At what biaxial strain in the (100) plane does the density of Al5Ga3As5N3 (Cm) reach 4.101 g/cm³, within 0.004 g/cm³? We answer this with PET-OMat-S calculations in UPET 0.3.1. The calculations can be done at 0, +0.5, +1 and +1.5 %. No other settings are available.

The first try is at 0 %, and it gives 4.156 g/cm³. With the value too high, we look to what we know: stretching a crystal usually lowers its density. This points to +1 %, which gives 4.100 g/cm³. That falls within the tolerance. We are done after two runs. For exactly 4.101 g/cm³, we would need about +0.982 %, by interpolation between the runs.